Which of these 15 crystals of three elements reaches a formation energy of -1.667 eV/atom (within 0.070 eV/atom)? We check one candidate after another with PBEsol calculations in VASP 6.6.1. The table below lists the volume per atom for each candidate, as found in earlier calculations.

<table>
<tr><th>candidate</th><th>structure</th><th>volume per atom (Å³)</th></tr>
<tr><td>Zn4CuO5</td><td>Imm2</td><td>11.7</td></tr>
<tr><td>Ti2CuIr</td><td>P4/mmm</td><td>14.2</td></tr>
<tr><td>Cd2TeSe</td><td>P4/mmm</td><td>24.8</td></tr>
<tr><td>Ti2NbN3</td><td>P-3m1</td><td>9.7</td></tr>
<tr><td>Ti2AlSn</td><td>P6_3/mmc</td><td>18.0</td></tr>
<tr><td>PtSnSe4</td><td>P2/m</td><td>23.7</td></tr>
<tr><td>CuBiTe2</td><td>P3m1</td><td>31.6</td></tr>
<tr><td>ScAuF4</td><td>R-3m</td><td>13.2</td></tr>
<tr><td>HgPt6Sn</td><td>R-3m</td><td>16.3</td></tr>
<tr><td>MgZn7Te8</td><td>Pm</td><td>28.7</td></tr>
<tr><td>Sr3InN3</td><td>P6_3/m</td><td>20.0</td></tr>
<tr><td>HfSn3Se8</td><td>Pm-3m</td><td>24.9</td></tr>
<tr><td>Pd2RuBi3</td><td>R-3c</td><td>21.5</td></tr>
<tr><td>Ni3PtAs8</td><td>R-3</td><td>16.1</td></tr>
<tr><td>NaFeO2</td><td>C2/m</td><td>10.4</td></tr>
</table>

To choose among the candidates, we lean on earlier results for crystals of three elements. In those, a larger volume per atom mostly came with a higher formation energy.

Starting with Ti2AlSn, we get -0.206 eV/atom. Too high, so the next candidate should have a smaller volume per atom. We take NaFeO2 (10.4 Å³) and get -1.429 eV/atom. That is too high, so we pick a crystal with a smaller volume per atom next: Ti2NbN3, whose volume per atom is 9.7 Å³. It gives -1.714 eV/atom. So this crystal matches within the tolerance, and the search stops here.